Step by step: choosing the biaxial strain in the (0001) plane for a wanted minimum optical phonon frequency in C (P6_3/mmc)

In this example we wanted to know at which biaxial strain in the (0001) plane the minimum optical phonon frequency of C (P6_3/mmc) reached 528.2 cm⁻¹, within 0.7 cm⁻¹. We answered this with PBE calculations in CP2K 2026.2. We could only run calculations at -2, -1, 0, +1 and +2 %, so we limited the search to these settings.

As a starting point we chose 0 %. The result was 535.1 cm⁻¹. The result was too high. With only one point we could not know which way to go, so a second run at −2 % followed. It gave 542.7 cm⁻¹. A linear estimate from the last two runs put the target near +1.8 %. We used +2 %, the closest setting we could take, and obtained 527.8 cm⁻¹. The value lay within the tolerance, and the search was complete after three runs.